**C (diamond): adjusting biaxial strain in the (111) plane to reach a set band gap**

Goal: a band gap of 4.145 eV (within 0.003 eV) for C (diamond), reached by changing the biaxial strain in the (111) plane. Calculations were done with PBE in Elk. The possible settings were -1.5, -0.75, 0, +0.75 and +1.5 %, and runs were restricted to these.

Starting at 0 %, we obtained 4.125 eV.

The value fell short of the target. To find the direction, we added a run at −1.5 % and obtained 4.154 eV.

A linear estimate from the last two runs gave about −1.03 %. At −0.75 %, the nearest available setting, the result was 4.146 eV.

With that, the target was met and the search was closed.